To settle which pressure yields a mean nearest-neighbour distance of 2.3559 Å for ZnHgS2 (P6_3mc), within 0.0030 Å, a series of PET-MAD-S 1.6 calculations was run in UPET 0.3.1. Runs are available at 0, 1.5, 3 and 4.5 GPa and at no other settings.

A first calculation at 0 GPa yields 2.3904 Å. It is known that pressure usually brings the atoms closer together. Since the value found so far is too high, the search shifts accordingly to 1.5 GPa, where the result is 2.3719 Å. A linear estimate from the last two runs points to roughly 2.8 GPa, so the next run uses the nearest available setting, 3 GPa, and yields 2.3551 Å. That falls inside the tolerance, which brings the search to a close.